BaSnP2O8 (C2/m), volume per atom. Want 14.186 Å³, within 0.010 Å³. Will scan strain along [001] under uniaxial stress. PBEsol calculations in the unnamed code. We can compute at 0, +0.8, +1.6 and +2.4 % and at no other settings.

Run 1, at 0 %, gives 14.120 Å³.

The result is too low. From physics, stretching a crystal usually gives it more volume. So the search goes to +0.8 %. It gives 14.189 Å³. Close enough to 14.186 Å³. Search done after two runs.